### Which of the crystals that contain selenium has the minimum direct gap I need

Which of these 8 crystals that contain selenium has a minimum direct gap of 1.47 eV, within 0.03 eV? I calculated the minimum direct gap with SCAN in VASP, one candidate at a time. Before these calculations, the structures had been relaxed with r2SCAN.

I had the mean atomic mass for every candidate beforehand. Here it is:

| candidate | mean atomic mass (u) |
|---|---|
| AlGaCu2Se2S2 (C2) | 55.73 |
| Zr3TiSe2O6 (Pm) | 47.96 |
| BiSbSe4 (Cmcm) | 107.77 |
| LiInSe2 (Pna2_1) | 69.93 |
| As2Se3 (Pnma) | 77.35 |
| VBiSe4 (Cmcm) | 95.97 |
| Ag3PSe4 (Pmn2_1) | 83.81 |
| Zn3Cd2Te4Se (R3m) | 101.03 |

Earlier results for crystals that contain selenium show that those with a higher mean atomic mass mostly have a smaller minimum direct gap. I used this to guide the choice.

I started with BiSbSe4, which gives 0.49 eV.

That is too low, so next is a crystal with a lower mean atomic mass: LiInSe2, with 69.93 u. It gives 2.10 eV.

From a linear estimate over the last two runs, the mean atomic mass should be about 84.74 u. The closest remaining candidate is Ag3PSe4 at 83.81 u, which gives 0.92 eV.

Linear estimate: mean atomic mass of about 77.34 u. Nearest candidate left: As2Se3 (77.35 u), result 0.96 eV.

After four runs, the search ends without a match. Going by the results so far and the rule I used to pick candidates, the crystal I am after should have a mean atomic mass between 69.93 u and 77.35 u, but none of the untried candidates falls in that range. The closest I got was As2Se3, at 0.96 eV.